The biaxial strain in the (001) plane required for Zr2Ni (I4/mcm) to have a strain normal to the plane of 0.766 %, within a tolerance of 0.200 %, is found through a series of BLYP calculations in SIESTA 5.4.2. Runs can be carried out at -1.6, -0.8, +0.8 and +1.6 %, and at no other setting.

The search begins at +0.8 %, where the result is -1.077 %. Physical reasoning fixes the next step. The present value is too low, and a crystal that is stretched in a plane usually gets thinner across it, so the search continues with -0.8 %, giving 0.898 %. This value lies within the tolerance of the target, so the search stops here. Interpolation between the runs places a value of exactly 0.766 % at about -0.693 %.